# Selection of a crystal from crystals of space group R3 by its formation energy

Among 14 crystals of space group R3, a crystal with a formation energy of -1.91 eV/atom, within 0.10 eV/atom, is sought. Calculations with optB88-vdW in SIESTA 5.4.2 are carried out for one candidate after another.

The volume per atom of each candidate, known from earlier calculations, is listed in the following table.

| candidate | volume per atom (Å³) |
|---|---|
| Pd4Bi4Te3Se | 25.96 |
| ScIn3O6 | 13.03 |
| Cd2AsPSe6 | 25.45 |
| LuAlGa2O6 | 10.76 |
| Mg6Se5S | 26.41 |
| LuAlGa2S6 | 20.38 |
| Sc2TiGeO6 | 12.07 |
| BaSrLaRuO6 | 15.51 |
| TiZn2GeO6 | 10.25 |
| LuAlGa2Se6 | 24.02 |
| Sc3GaO6 | 11.39 |
| La3ScO6 | 15.86 |
| Ti2AgSbO6 | 13.27 |
| Ni2Bi2Se3S3 | 23.17 |

In the earlier results for crystals of space group R3, the formation energy was mostly higher for crystals whose volume per atom is larger. This trend guided the order in which candidates were examined. For the first candidate, Cd2AsPSe6, a value of -0.25 eV/atom is found. Since the value is too high, a candidate with a smaller volume per atom is chosen. La3ScO6 (15.86 Å³) gives -3.76 eV/atom. A straight line through the last two results puts the target at a volume per atom of about 20.91 Å³. Of the remaining candidates, LuAlGa2S6 comes closest (20.38 Å³), and it gives -1.21 eV/atom. For the volume per atom, the data obtained so far and the rule guiding the search place the wanted crystal between 15.86 Å³ and 20.38 Å³. No untried candidate is found in this range, and the search is therefore closed without a match. Across three runs, the result nearest to -1.91 eV/atom was recorded for LuAlGa2S6, at -1.21 eV/atom.